Target: a density of 4.36 g/cm³ for Al4In3As4P3 (R3m), within 0.01 g/cm³, reached by adjusting the pressure. Each run is a GFN1-xTB calculation in tblite 0.8.0. Calculations are possible at 0, 1.5, 3 and 4.5 GPa and at no other setting.

The search begins at 0 GPa, which gives 4.26 g/cm³. The value so far is too low. Since pressure raises the density, 1.5 GPa was run next. It gave 4.36 g/cm³. This is close enough to the target. The search was completed in two runs.